Here's the question. We have 11 point defects in crystals that contain zinc. Which one has a maximum gap near the Fermi level of 0.85 eV, within 0.05 eV? We calculate the maximum gap near the Fermi level with PBEsol in VASP, one candidate at a time. Here is what earlier calculations give for the distance to the site's neighbours of each candidate.

```
candidate   crystal structure                                              defect  mean distance to neighbours (Å)
Mg3ZnF8                  C2/m                                            8.33% Na                           2.1936
Mg2ZnCdO4                  Pm                                              25% Bi                           2.2596
MgZnCd2O4                P3m1                          La-doped, cell of 32 atoms                           2.2609
MgZnO2                  P-4m2                          Al-doped, cell of 32 atoms                           1.8029
Mg2Zn2CdO5                 Cm                                             16.7% Y                           2.1340
Mg3ZnSn2O8               R-3m                          Al-doped, cell of 28 atoms                           1.8269
ZnAl2O4                spinel                          Hg-doped, cell of 28 atoms                           2.2216
Zn3SeS2                  Imm2                          Cd-doped, cell of 30 atoms                           2.5384
MgZn3Te4                 Amm2  12.5% Sb, −0.75% biaxial strain in the (001) plane                           2.6268
ZnCd3Se4                P-43m                          In-doped, cell of 32 atoms                           2.6492
ZnGeO3                    R-3                          Cu-doped, cell of 40 atoms                           2.0154
```

Earlier results on point defects in crystals that contain zinc tell us something. Distances to the site's neighbours and maximum gaps near the Fermi level mostly move in opposite directions there. A larger distance to the site's neighbours points to a smaller maximum gap near the Fermi level. That guides the search.

Start with In-doped ZnCd3Se4. It comes out at 0.46 eV. Too low. So next we want a smaller distance to the site's neighbours. That's Cd-doped Zn3SeS2, at 2.5384 Å. It gives 1.58 eV. Put a straight line through the last two results. It puts the target at a distance to the site's neighbours of about 2.6106 Å. Of those left, MgZn3Te4 with 12.5% Sb comes closest, at 2.6268 Å. It gives 0.88 eV. That matches 0.85 eV. This is the one. It took three runs.